# The band gap of crystals of four elements and the selection of a candidate

The search covered 9 crystals of four elements, and the aim was a band gap of 1.1 eV, within 0.1 eV. The band gap was obtained for each candidate in turn with PBE in CP2K. Relaxation of the crystal structures had been carried out earlier, with r2SCAN.

Already known for all candidates was the mean atomic mass, as shown in the following table.

| candidate | structure | mean atomic mass (u) |
|---|---|---|
| MgCdHg3S5 | Imm2 | 89.88 |
| YSc3Al2N6 | Cm | 30.15 |
| KHf2BiS6 | P4/mmm | 79.74 |
| BaZr2PbO6 | I-42m | 62.30 |
| Zr3TiSe2O6 | Pm | 47.96 |
| La2Lu2Y2O9 | P3m1 | 63.30 |
| HfTi2Pb3Se9 | Cmmm | 107.10 |
| MgZnHg2O4 | Pmmm | 69.36 |
| HfSi2GeO8 | P3m1 | 36.27 |

For crystals of four elements, earlier work had found that the band gap tended to be smaller when the mean atomic mass was higher. This served as a guide in choosing candidates.

The search began with HfSi2GeO8, which gave 4.1 eV.

The value lay above the target. The next candidate therefore had a higher mean atomic mass: KHf2BiS6, with 79.74 u, which gave 0.3 eV.

A linear estimate from the last two results placed the target near a mean atomic mass of 70.59 u. The closest remaining candidate was MgZnHg2O4, with 69.36 u, which gave 0.0 eV.

The result for MgZnHg2O4 moved away from the target, against the rule of thumb, so the mean atomic mass was not all that counted. The search went on. As the value was below the target, Zr3TiSe2O6 was calculated next, having a lower mean atomic mass, 47.96 u. It gave 1.0 eV.

This crystal was therefore the one sought, and the search ended after four runs.